For Al6NiRu (P-6m2), we search for the thickness of a film with (11-20) faces that yields a surface energy of 1.485 J/m², allowing a deviation of 0.006 J/m². Each trial is a calculation with LDA in VASP. A run is possible at each of 4.2, 6.3, 8.4 and 10.4 Å, and these are the only settings we can use.

The search opens with a run at 6.3 Å, and the result is 1.440 J/m². So far the value is below the target. To learn which way to go, we make a second run at 4.2 Å, and it returns 1.489 J/m². The result is close enough to the target value of 1.485 J/m² to fall within the tolerance, and the search is complete after two runs.